We're searching for the biaxial strain in the (0001) plane that gives SiPb5C2 (P3m1) a density of 10.07 g/cm³, plus or minus 0.02 g/cm³, by running PBEsol in the unnamed plane-wave code at several settings. We can only run the calculation at a fixed set of settings, namely -1.5, -0.75, 0, +0.75 and +1.5 %.

So first we try 0 %. That gives 9.98 g/cm³. The current value is too low. It is known that stretching a crystal usually lowers its density. Following that, the next setting is -0.75 %, with a result of 10.06 g/cm³. So the result falls within the tolerance, and the search is finished after two runs.